Task: find the strain along [010] under uniaxial stress at which the volume per atom of Na3Sb (Pmm2) reaches 28.13 Å³, within 0.02 Å³. Calculations use PBEsol in GPAW. We can run at 0, +0.8, +1.6 and +2.4 % and at no other setting.

At 0 %, the first calculation gives 27.80 Å³. Current result: too low. From physics, stretching a crystal usually gives it more volume. So the search moves to +0.8 %. Result: 27.90 Å³. The last two points, joined by a straight line, hit the target near +2.64 %. Next run: +2.4 %. Result: 28.12 Å³. That meets the target of 28.13 Å³ within the tolerance. No further runs are needed.